Which of 12 crystals that contain zinc had a band gap of 0.4 eV, within 0.1 eV? To find out, we calculated the band gap of one candidate at a time, using PBE in Quantum ESPRESSO 7.5. For each candidate, the mean nearest-neighbour distance was available from earlier calculations, and we gathered these values into the table below.

```
candidate      structure  mean nearest-neighbour distance (Å)
Mg3Zn3TeSe3S2       P31m                                 2.46
MgZn5Se3S3          P3m1                                 2.41
ZnBi3N             Pm-3m                                 2.69
HfTiV2Zn12        I4/mmm                                 2.71
La2ZnPd           P4/mmm                                 3.21
Zn2PbBi               Pm                                 2.83
ZnSiN2               R3m                                 1.79
Zn5TeSe2S2         I-4m2                                 2.45
ZnCl2              I-42d                                 2.30
Zn3Cd4Te6Se          R3m                                 2.72
Zn3SiO5              R3m                                 1.82
ZnCdTeSe            Pmm2                                 2.61
```

We used a trend seen in earlier results for crystals that contain zinc: those with a larger mean nearest-neighbour distance mostly had a smaller band gap. This guided which candidate we picked. We began with ZnCl2 and obtained a band gap of 4.1 eV. Too high. We moved to a crystal with a larger mean nearest-neighbour distance and chose La2ZnPd, at 3.21 Å. Its result was 0.0 eV. Since the value was too low, the next candidate needed a smaller mean nearest-neighbour distance. We took Zn3Cd4Te6Se (2.72 Å), which gave 0.4 eV. Its result fell within the tolerance of the target, and we ended the search after three runs.